The goal is a density of 9.9 g/cm³ for Co5Mo3 (R32), within 0.1 g/cm³, by adjusting the share of Co replaced by Ru. The runs below were done with SevenNet-0 in SevenNet. Only the following settings can be run: 0, 20, 60, 80 and 100 %.

I started at 60 %, which gives 10.6 g/cm³. This is too high. One run does not show which direction to move in, so the second run is at 100 %, giving 11.1 g/cm³. From a straight line through the two most recent results, the target should be at about 4 %. The run at 0 %, as close as possible to that, gives 9.5 g/cm³. A linear estimate based on the last two runs suggests 25 %. The closest setting is 20 %, and the calculation there gives 9.9 g/cm³. That falls within the tolerance around the target, which ends the search.